Screening crystals of space group Immm by longitudinal speed of sound

The search covers 15 crystals of space group Immm and seeks a longitudinal speed of sound of 5.704 km/s, within 0.100 km/s. Each step is one PBEsol calculation in the unnamed code.

Known beforehand is the mean atomic mass of every candidate:

```
candidate  mean atomic mass (u)
Zr2AlSi2                  53.12
Ta2VC3                    74.81
VPd2                      87.93
MnFeNi5Pd                 63.83
Sc3In2N5                  43.45
InAs                      94.87
Li9BiSb2                  42.91
Hf2AlSi2                  88.03
Y2Se3                     82.95
Y2TaP3O                   66.81
VMo3                      84.70
TiIr2WO8                  62.01
Mg3ZnF8                   24.19
Hf3TiO8                   59.28
Hf3WO8                    70.61
```

In earlier results for crystals of space group Immm, mean atomic masses and longitudinal speeds of sound mostly move in opposite directions. A higher mean atomic mass thus suggests a lower longitudinal speed of sound.

For Sc3In2N5, the first candidate, the longitudinal speed of sound is 7.695 km/s. The value exceeds the target, so the choice moves to a higher mean atomic mass. Y2Se3 (82.95 u) gives 3.998 km/s. Drawing a straight line through the last two results gives a mean atomic mass of about 64.72 u. The closest remaining crystal is MnFeNi5Pd, at 63.83 u, with 6.139 km/s. A straight line through the last two results puts the target at a mean atomic mass of about 67.71 u. Of those left, Y2TaP3O (66.81 u) is nearest and gives 5.652 km/s. This is the crystal sought, and the search stops here after four runs.